Control of the volume per atom of ScAlN2 (P4/nmm) through the biaxial strain in the (001) plane

At which biaxial strain in the (001) plane does the volume per atom of ScAlN2 (P4/nmm) come to 10.050 Å³, within 0.020 Å³? We answered this with PBEsol calculations in Quantum ESPRESSO. Only 0, +0.8, +1.6 and +2.4 % are available as settings for the runs.

A first calculation at 0 % yields 9.877 Å³. It is known that stretching a crystal usually gives it more volume. The result so far was too low, so the next setting was +1.6 %. This gave 10.094 Å³. The results at 0 % and +1.6 % bracket the target. A run at +0.8 %, between them, gives 9.984 Å³. The target of 10.050 Å³ lies between the results for +0.8 % and +1.6 %. These settings are neighbours. Neither result is within the tolerance, so the search ends without a match. The closest result, 10.094 Å³, came from +1.6 %. Interpolating linearly between the two gives about +1.28 %.